Setting the density of MgTe (wurtzite) by share of Te replaced by Se

I ran r2SCAN+D3(BJ) in VASP 6.6.1 to find the share of Te replaced by Se at which MgTe (wurtzite) reaches a density of 3.34 g/cm³. The tolerance was 0.02 g/cm³. I can only run it at 0, 16.7, 66.7, 83.3 and 100 %.

At 0 %, the first result is 3.81 g/cm³. My first run sat at the very end of the available settings. Its value came out too high. So the search can only move in one direction. I ran 16.7 % next. The result is 3.76 g/cm³. The last step helped, but not enough. 83.3 %, further along, gives 3.44 g/cm³. Still short of the target, though in the right direction. At 100 % the result is 3.33 g/cm³. That result meets the target within the tolerance. No further runs are needed. By interpolation between the runs, 3.34 g/cm³ falls at about 98.5 %.